## Target band gap in crystals that contain magnesium

The task is to find, among 9 crystals that contain magnesium, one with a band gap of 2.7 eV, within 0.1 eV. Candidates are calculated one by one with PBE in the unnamed plane-wave code.

We start from earlier calculations of the mean nearest-neighbour distance. The table gives it for every candidate.

| candidate | structure | mean nearest-neighbour distance (Å) |
|---|---|---|
| Mg2TaAlO6 | Fm-3m | 2.04 |
| Sr2MgReS6 | Fm-3m | 2.57 |
| MgPb | R-3m | 3.20 |
| MgGe2O5 | Cmcm | 1.89 |
| Sr2MgReO6 | Fm-3m | 2.11 |
| Mg4SiGeO8 | I-4 | 1.79 |
| TmMg | CsCl type | 3.35 |
| MgS2 | R-3m | 2.28 |
| MgHfO3 | Cm | 2.05 |

Earlier work on crystals that contain magnesium links mean nearest-neighbour distance to band gap. A larger mean nearest-neighbour distance mostly comes with a smaller band gap. The choice of candidates follows this.

For the first candidate, Sr2MgReO6, the band gap is 0.0 eV. This is too low. The next candidate should have a smaller mean nearest-neighbour distance. Mg4SiGeO8, at 1.79 Å, gives 3.6 eV. A straight line through the two latest results hits the target at a mean nearest-neighbour distance of roughly 1.87 Å. The best match left is MgGe2O5 with 1.89 Å. Its value is 2.2 eV. The search ends without a match. The results so far and the search rule place the wanted mean nearest-neighbour distance between 1.79 Å and 1.89 Å. None of the untried candidates falls in that range. The closest result was 2.2 eV, for MgGe2O5.